## Density of states near the Fermi level as a selection criterion within films that contain ruthenium

The aim is to find, among 12 films that contain ruthenium, a crystal whose density of states near the Fermi level is 0.213 states/eV per atom to within 0.040 states/eV per atom. The density of states near the Fermi level was computed with r2SCAN in the unnamed code, one candidate at a time.

The following table lists the mean nearest-neighbour distance of each candidate, taken from earlier calculations.

```
candidate       crystal structure                    film  mean nearest-neighbour distance (Å)
Al5Cu3Ru2(100)               C2/m                  12.1 Å                               2.4817
Ti2FeRu(110)                    –  8 Å, Ru at the surface                               2.5280
Ti5Ru4W(110)               P4/mmm                   8.6 Å                               2.5925
PtRu3(100)                   Imm2                   5.4 Å                               2.5122
Ta2Nb6Ru(101)                   –  9 Å, Ta at the surface                               2.6560
Al3NiRu(100)                 I4mm                   9.2 Å                               2.4585
Al3CoRu2(100)                Cmmm                   4.1 Å                               2.4920
TaNb4Ru5(100)                C2/m                  19.9 Å                               2.6100
CaRuO3(100)                  Pnma                  11.1 Å                               2.0160
RuSi(110)               CsCl type                   6.2 Å                               2.4867
LuRuB4(010)                  Pbam                  11.4 Å                               1.9456
Al5Co4Ru(110)              P4/mmm                   8.1 Å                               2.4245
```

In earlier results for films that contain ruthenium, the mean nearest-neighbour distance and the density of states near the Fermi level mostly rise together, so that a larger mean nearest-neighbour distance goes with a higher density of states near the Fermi level. We use this to pick candidates.

We started with Ta2Nb6Ru(101), which gives 0.952 states/eV per atom.

The value lies above the target. A crystal with a smaller mean nearest-neighbour distance is therefore next: Al5Co4Ru(110), whose mean nearest-neighbour distance is 2.4245 Å. It gives 0.697 states/eV per atom.

From the last two results, a straight line suggests a mean nearest-neighbour distance of about 1.9851 Å. The nearest candidate still available is CaRuO3(100), with 2.0160 Å, and its result is 0.199 states/eV per atom.

This crystal satisfies the target of 0.213 states/eV per atom, which ends the search.